This entry tracks a search over biaxial strain in the (010) plane for Be3HgSe2S2 (Pmm2). The target is a mean nearest-neighbour distance of 2.2157 Å within 0.0020 Å, and each run uses PET-OMAD-S in UPET. Of all possible settings, only -2, -1, 0, +1 and +2 % can be used in a run.

A first run is made at 0 % and gives 2.2042 Å. Current result is too low, and stretching a crystal usually moves its atoms apart. That points to +2 %, which comes out at 2.2262 Å.

The target should fall at about +1.0 %, going by a straight line through the last two runs. +1 % is the nearest available choice and gives 2.2158 Å. That is within tolerance, so the search stops here.